# Crystals of space group R3m that contain platinum with a chosen elastic constant C11

Question: which of 10 crystals of space group R3m that contain platinum has an elastic constant C11 of 219 GPa, within 5 GPa? The elastic constant C11 is calculated with SevenNet-l3i5 in SevenNet, one candidate at a time. We start from known values. Earlier calculations give the following formation energy for the candidates:

```
candidate   formation energy (eV/atom)
Al2Cu2Pt                         -0.32
CoCu2Pt                           0.03
Cu2AgPt                           0.01
NiPtRu2Si8                       -0.42
AlNiPtIr                         -0.31
Co2NiPtSi8                       -0.46
Co2Ni2Pt                          0.04
Cu2PtRh                          -0.02
Cu2PtIr                           0.02
CoNiPt2Si8                       -0.45
```

Earlier data on crystals of space group R3m that contain platinum help here. Those with a higher formation energy tend to have a higher elastic constant C11. So the formation energy points to the next candidate. Co2Ni2Pt is calculated first. It gives 321 GPa. The result is above the target. So the next pick is AlNiPtIr, with a lower formation energy of -0.31 eV/atom. It gives 290 GPa. Too high. Next comes a crystal with a lower formation energy, Co2NiPtSi8 (-0.46 eV/atom). Result: 197 GPa. A straight line through the last two results puts the target at a formation energy of about -0.42 eV/atom. Of the candidates left, NiPtRu2Si8 comes nearest, at -0.42 eV/atom. It gives 167 GPa. With NiPtRu2Si8 the result got worse, not better. So the formation energy is not the whole story. The search continues. Since the result is too low, the next candidate has a higher formation energy. This is Al2Cu2Pt, with -0.32 eV/atom. Its result: 219 GPa. The tolerance is met, so this is the crystal we wanted.